Which biaxial strain in the (001) plane brings the density of Sr2MgWO6 (I4/m) to 6.294 g/cm³, within 0.010 g/cm³, was established by successive PBE calculations with CP2K. Only the settings -3.6, -2.4, -1.2 and 0 % can be examined, as the runs are restricted to these values.

The value obtained at 0 %, the starting point, is 6.203 g/cm³.

Because stretching a crystal usually lowers its density, a result that is too low points to the side of the range where -2.4 % lies, and the run at that setting gave 6.382 g/cm³.

The straight line connecting the two latest results crosses the target at about -1.2 %, and the nearest available choice, -1.2 %, gives 6.294 g/cm³.

This is close enough to the target of 6.294 g/cm³, and the search ended after three runs.